**What pressure gives Rh (fcc) the mean nearest-neighbour distance we want?**

At which pressure does the mean nearest-neighbour distance of Rh (fcc) reach 2.647 Å, give or take 0.001 Å? Calculations with PET-OMAD-S in UPET 0.3.1 can answer that. Runs are possible at 0, 2, 4, 6 and 8 GPa, and at no other settings.

We start at 0 GPa and get 2.671 Å.
With the current value too high, we can use a simple physical fact. Pressure usually brings the atoms closer together. Following this, the search moves to 4 GPa and obtains 2.658 Å.
The last two runs, joined by a straight line, reach the target at roughly 7.4 GPa. So the next run is at 8 GPa, the nearest setting available, giving 2.647 Å.
That is within the tolerance, so the search ends here after three runs.